**Control of the mean nearest-neighbour distance of Ni3Ir3Si2Ge (P-6) by biaxial strain in the (0001) plane**

The aim was to find the biaxial strain in the (0001) plane that brings the mean nearest-neighbour distance of Ni3Ir3Si2Ge (P-6) to 2.349 Å, within 0.002 Å. The calculations used PET-OMat-S in UPET 0.3.1. Calculations are available only at -2.25, -1.5, -0.75 and 0 %.

The first run, at -1.5 %, gave 2.327 Å.

So far the result is too low. It is known that stretching a crystal usually moves its atoms apart. The search therefore moves to 0 %. There the value is 2.350 Å.

This meets the tolerance. In total, the search required two runs.

An interpolation between the runs places the exact value of 2.349 Å at about -0.065 %.